For CsAu (CsCl type), the share of Cs replaced by K giving a density of 6.47 g/cm³ (within 0.03 g/cm³) is determined by r2SCAN calculations in VASP. Results can be obtained for 0, 25, 50, 75 and 100 %, but not for intermediate or other settings.

We start at 75 % and obtain 6.55 g/cm³.

The value is too high. With a single run the direction is unclear, so a second run is made at 100 %. It gives 6.47 g/cm³. This satisfies the target within tolerance, and the search ends.